Which of 13 crystals of space group Pm that contain boron has a formation energy of -0.2396 eV/atom, within 0.0300 eV/atom? To answer this, PBE calculations in VASP were run for one candidate at a time.

The candidates and their known mean atomic masses are listed below.

| candidate | mean atomic mass (u) |
|---|---|
| Sc3B5As8 | 49.27 |
| CrCoNi2B4 | 33.94 |
| GaIn2BSb4 | 99.65 |
| AlB5Sb3N3 | 40.69 |
| Al2BP3 | 26.28 |
| Ga2B2Sb2AsP | 63.81 |
| In3B5As8 | 62.37 |
| InBSbAs | 80.58 |
| Nb3VB4 | 46.61 |
| In3BN4 | 51.41 |
| Ga2BP3 | 40.53 |
| Fe2NiOsB4 | 50.48 |
| TaMn3B4 | 48.63 |

Among crystals of space group Pm that contain boron, a higher mean atomic mass had mostly gone with a higher formation energy in earlier results. The search used this as a guide, within crystals of space group Pm that contain boron only. The first calculation, for InBSbAs, returned 0.2381 eV/atom. Since the value exceeded the target, In3BN4 was chosen for its lower mean atomic mass of 51.41 u. Its result was 0.1217 eV/atom. The result lay above the target. The next candidate, Al2BP3, had a lower mean atomic mass (26.28 u) and gave -0.3493 eV/atom. A straight line through the two latest results set the target near a mean atomic mass of 32.13 u, so CrCoNi2B4, at 33.94 u, was calculated next. It gave -0.3334 eV/atom. The result lay below the target. The next candidate, Ga2BP3, had a higher mean atomic mass (40.53 u) and gave -0.2320 eV/atom. With this result inside the tolerance, the crystal was identified and no further candidates were examined. The search used five runs.